This search varies the shear strain between [11-20] and [0001] for CdSe (wurtzite). The target minimum direct gap is 1.495 eV, within 0.006 eV. Each run is a calculation with HSE06 in VASP 6.6.1. The available settings are 0, +2.25, +4.5 and +6.75 %. No other setting can be run.

First run at 0 %. Result: 1.566 eV. The value from the first run is too high. That run used an extreme setting, so only one direction is left. We take +2.25 % next. The result is 1.538 eV.

From the last two runs, a straight line puts the target at about +5.7 %. At +6.75 %, the closest setting, the run gives 1.448 eV. Drawing a straight line through the last two results points to about +4.4 %. The next run is at +4.5 %, the nearest possible. It gives 1.495 eV. The target 1.495 eV is met within the tolerance. The search ends here.